The search covers 9 crystals that contain palladium. The target is a density of 18.5 g/cm³ with a tolerance of 0.2 g/cm³, and each candidate is calculated singly with PBEsol in VASP 6.6.1. The table below lists the candidates together with their mean atomic mass, which is already known.

| candidate | structure | mean atomic mass (u) |
|---|---|---|
| TiZnPd2 | Heusler | 81.5 |
| In3Co3Ni2Pd4 | P3m1 | 88.7 |
| TaPd3 | Cu3Au type | 125.1 |
| TiPd | P2_1/m | 77.1 |
| Pd4TeSe7 | P3m1 | 92.2 |
| ScZrPd4 | F-43m | 93.6 |
| VNiPd | P4/nmm | 72.0 |
| Au7Pd | Fm-3m | 185.7 |
| NiPd3 | Cu3Au type | 94.5 |

Among crystals that contain palladium, the mean atomic mass and the density mostly rise together, according to earlier results. The search uses this relation. For the first candidate, NiPd3, the density is 11.5 g/cm³. Since the result is too low, a candidate with a higher mean atomic mass is chosen. Au7Pd has a mean atomic mass of 185.7 u and gives 18.5 g/cm³. With this result the sought crystal is found. The search is complete.